Calculations with rVV10 in Quantum ESPRESSO were run to find the pressure that brought the lattice parameter c of Sc2TiPbO6 (R32) to 13.8385 Å within 0.0300 Å. The available runs covered 0, 3, 6 and 9 GPa, and nothing in between or beyond.

The first run, at 0 GPa, gave 14.3095 Å. The last result was too high. The next setting, 6 GPa, was chosen on the side indicated by the fact that pressure usually shortens the lattice parameters. It gave 13.9309 Å. The result moved toward the target without reaching it. The search continued to 9 GPa, which gave 13.7696 Å. Although 13.8385 Å fell between the results for 6 GPa and 9 GPa, neither was within the tolerance, and these two settings were adjacent. The closest run was 9 GPa, which gave 13.7696 Å. By linear interpolation, the target corresponded to about 7.7 GPa.